Question: at what biaxial strain in the (010) plane is the mean nearest-neighbour distance of WMo (Ama2) equal to 2.5889 Å, within 0.0004 Å? Method: PBEsol calculations with VASP. Only the settings 0, +1.2, +2.4 and +3.6 % are available for runs.

At 0 %, the first result is 2.5808 Å. So far the result is too low. We know that stretching a crystal usually moves its atoms apart, so we move to +2.4 % and get 2.5867 Å. A linear estimate from the last two runs points to about +3.3 %, so we run at +3.6 %, the closest setting, and get 2.5888 Å. This is within the tolerance, so the search stops here.